# Finding a suitable electron affinity among single layers that contain oxygen

This search looked for a crystal among 10 single layers that contain oxygen with an electron affinity of 2.814 eV, within 0.100 eV. The electron affinity was computed one candidate at a time, with HSEsol in VASP. All crystals had first been relaxed with PBE, and these structures were then used for the calculations. For each candidate, the band gap was known from earlier calculations. The values were as follows.

```
candidate	band gap (eV)
Pb4SO3	2.39
BaBi2O4	3.98
V2Sn3O8	3.15
LaBiS2O	1.32
Pb2SO	2.08
Pb4S3O	1.52
PbO	3.38
V2WMoO10	2.55
SrBi2O4	3.88
LaBiSeSO	1.26
```

Among single layers that contain oxygen, a larger band gap had mostly come with a smaller electron affinity in earlier results, so this trend was followed when picking candidates.

1. First, LaBiSeSO was calculated, giving an electron affinity of 4.356 eV.
2. The value was too high. The next candidate therefore had a larger band gap: Pb4SO3, with 2.39 eV, which gave 2.449 eV.
3. From a straight line through the last two results, the target corresponded to a band gap of about 2.17 eV. Among the candidates left, Pb2SO was nearest at 2.08 eV. Its result was 2.723 eV.

Pb2SO met the target with 2.723 eV, after three runs.